Adjustment of pressure to reach the required band gap of CdSnO2 (P4mm)

At which pressure does the band gap of CdSnO2 (P4mm) come to 0.351 eV, within 0.010 eV? Calculations with PBE+D3(BJ) in Quantum ESPRESSO 7.5 answer this. The accessible settings are limited to 1.5, 3, 4.5 and 6 GPa.

The first run, at 1.5 GPa, gives 0.455 eV. First run at an extreme setting: value too high. Remaining settings are all on one side. Next run: 3 GPa, result 0.356 eV. This satisfies the tolerance, so no further runs are needed. Total: two runs.